Search over share of Ge replaced by Ti for a specified mean nearest-neighbour distance of GeO2 (P3_221)

Using SevenNet-l3i5 in SevenNet, runs on GeO2 (P3_221) are made at several values of share of Ge replaced by Ti until the mean nearest-neighbour distance comes to 1.786 Å, within 0.003 Å. Only the settings 0, 33.3, 66.7 and 100 % were available for the calculations.

Starting at 0 %, the calculation yielded 1.763 Å. Since the first run already sat at the end of the range and fell short of the target, the only settings left to test are on the opposite side. Setting 33.3 % was taken next and gave 1.764 Å. The result moved towards the target without reaching it. A run further on, at 100 %, gave 1.823 Å. A straight line through the last two runs reaches the target at about 58 %. The nearest available setting, 66.7 %, gave 1.784 Å. The result agrees with the target of 1.786 Å within the tolerance, so no further runs are needed. The search took four runs.